Using PBEsol in Quantum ESPRESSO 7.5, we search for the strain along [0001] under uniaxial stress that gives BeHgS2 (R3m) a Poisson's ratio of 0.303, within 0.001. The settings available for the runs were 0, +1.2, +2.4 and +3.6 %, and no others.

The first run, at 0 %, gives 0.320.

With the first run at an extreme setting and its value too high, every remaining setting lies on one side of it. Of these, we take +2.4 % next, and it gives 0.303.

The result is within the tolerance, so the search is complete after two runs in total.